The search is for one of 11 crystals with the rock-salt structure with a bulk modulus of 107.93 GPa, give or take 9.00 GPa. Each candidate is calculated in turn with MACE-MPA-0 in MACE. The table below collects the volume per atom of each candidate, taken from earlier calculations.

```
candidate  volume per atom (Å³)
ZnS                      16.509
CeO                      15.488
RbF                      23.388
YSb                      30.069
ZrC                      13.221
TiN                       9.527
ScBi                     27.294
TaC                      11.163
CdS                      20.866
YAs                      24.945
TaSi                     16.321
```

Earlier results for crystals with the rock-salt structure offer a useful guide: those with a larger volume per atom mostly have a lower bulk modulus.

First up is CeO, and its bulk modulus is 183.14 GPa.

That is too high, so the next pick has a larger volume per atom: CdS, at 20.866 Å³. It gives 71.15 GPa.

That is too low, so the next pick has a smaller volume per atom: ZnS, at 16.509 Å³. It gives 84.49 GPa.

The result is below the target, so we turn to a crystal with a smaller volume per atom, namely TaSi (16.321 Å³), which gives 114.22 GPa.

So this is the crystal we set out to find, and it took four runs to get there.